### Setting the band gap of In2SeS (single layer) by varying the biaxial strain in its plane

At which biaxial strain in its plane does the band gap of In2SeS (single layer) reach 1.898 eV, within 0.010 eV? Calculations with r2SCAN in VASP 6.6.1 answer this. The crystal structures had been relaxed with PBE before these calculations. Runs can only be done at 0, +0.5, +1 and +1.5 %. Nothing in between is available.

The first run, at +1 %, gives 1.805 eV. With the value too low and no trend from one run, the next calculation at +1.5 % gives 1.718 eV. From a linear estimate through the last two points, the target lies near +0.47 %. The closest available setting, +0.5 %, yields 1.893 eV. This lies within the tolerance, and the search ends.